Which of 13 crystals that contain lead has an effective electron mass of 1.15 mₑ, within 0.04 mₑ? The effective electron mass is calculated for one candidate at a time, with PBEsol in Quantum ESPRESSO 7.5.

We already have the band gap of each candidate from earlier calculations. They are listed below.

| candidate | structure | band gap (eV) |
|---|---|---|
| Sn2Pb4Sb2O13 | Imm2 | 1.244 |
| CaPb2O5 | C2/c | 0.448 |
| ZnPbS2 | Pmmn | 0.301 |
| PbCl2 | fluorite | 3.245 |
| TaPbSbO6 | F-43m | 2.797 |
| NbRhPb | half-Heusler | 0.801 |
| BaW2PbO8 | I-4 | 3.626 |
| CsPbF3 | cubic perovskite | 2.604 |
| Pb5TeS4 | I-4m2 | 0.386 |
| ZrAl2PbO6 | R32 | 2.113 |
| Mg5PbSe4S2 | Cm | 1.484 |
| PbPTe3 | P2_1/c | 0.398 |
| PbF2 | P4_12_12 | 4.122 |

Among crystals that contain lead, earlier results link band gap and effective electron mass. A larger band gap mostly means a larger effective electron mass. We pick candidates on that basis. First candidate: Sn2Pb4Sb2O13. Result: 0.28 mₑ. Too low. Next is BaW2PbO8, whose band gap is larger (3.626 eV). The result is 1.14 mₑ. This crystal matches the target. The search ends.